**Which of the crystals of three elements has the wanted minimum direct gap**

Sought is a crystal among 12 crystals of three elements whose minimum direct gap lies within 0.10 eV of 1.47 eV. Calculations use HSE06 in VASP, one candidate after another. Known formation energies of the candidates, from earlier calculations, are listed below.

| candidate | structure | formation energy (eV/atom) |
|---|---|---|
| Zn3HgSe4 | P-4m2 | −0.718 |
| AlWO4 | C2/m | −2.544 |
| SrNiO2 | Cmcm | −2.083 |
| NaNbO3 | P4mm | −2.633 |
| MgZnS2 | P3m1 | −1.234 |
| In2GeTe | I-42d | −0.221 |
| KNbO3 | P4mm | −2.650 |
| ScCuSe2 | I-42d | −1.192 |
| LiLaO2 | P6_3/mmc | −2.869 |
| ZnBeS2 | Pmc2_1 | −1.030 |
| RbKS | P4/nmm | −1.067 |
| MgZnTe2 | I-42d | −0.813 |

To choose the next candidate, use the trend seen earlier for crystals of three elements: those with a higher formation energy mostly have a smaller minimum direct gap.

1. First comes MgZnTe2. Its minimum direct gap is 2.67 eV.
2. That is too high, so a crystal with a higher formation energy comes next: In2GeTe, with a formation energy of −0.221 eV/atom. It gives 0.39 eV.
3. Next comes Zn3HgSe4, whose formation energy of −0.718 eV/atom is nearest to −0.501 eV/atom, where a straight line through the last two results reaches the target. It gives 1.47 eV.

Since this result meets the target within the tolerance, this crystal is the answer.